## Searching crystals that contain thorium for a wanted maximum zone-centre phonon frequency without LO shift

Problem: which of 10 crystals that contain thorium has a maximum zone-centre phonon frequency without LO shift of 266 cm⁻¹, to within 20 cm⁻¹? We calculate the maximum zone-centre phonon frequency without LO shift with PBEsol in the unnamed code, one candidate at a time. Before starting, it helps to collect what earlier calculations tell us about the volume per atom of each candidate:

```
candidate	structure	volume per atom (Å³)
ThNi5	P6/mmm	13.47
ThInTe	P4/nmm	28.44
ThCd3	P6_3/mmc	23.94
ThTc2Si2	I4/mmm	17.36
ThPdSn	half-Heusler	25.20
ThN	rock salt	16.82
ThGeS	I4/mmm	21.66
ThPd	Pnma	23.54
ThLi2N2	P-3	12.78
ThTi2O6	C2/c	11.96
```

Previous results for crystals that contain thorium indicate that the maximum zone-centre phonon frequency without LO shift is mostly lower when the volume per atom is larger. That helps us choose among the candidates.

We start with ThTi2O6 and obtain 721 cm⁻¹. The value exceeds the target, so ThCd3, with a larger volume per atom of 23.94 Å³, comes next and gives 150 cm⁻¹. A linear estimate from the last two points suggests a volume per atom near 21.51 Å³. The closest remaining candidate is ThGeS, at 21.66 Å³, which gives 272 cm⁻¹. This is the crystal that meets the target of 266 cm⁻¹, so the search is complete.